Setting the lattice parameter a of AlF3 (ReO3 type) through the share of Al replaced by Ga

For AlF3 (ReO3 type), the aim is to find the share of Al replaced by Ga at which the lattice parameter a becomes 3.7234 Å, within 0.0080 Å. This was done with PET-MAD-S 1.6, using UPET. Keep in mind that we can run it at 0, 25, 50, 75 and 100 %, and at no other setting.

At 100 %, the first calculation gave 3.7578 Å.

The first run was at one end of the available settings, and its result came out too high. That leaves only the settings on one side, so the next run used 75 %, which gives 3.7200 Å. This result is close enough to 3.7234 Å, so no further runs are needed. The search took two runs in total.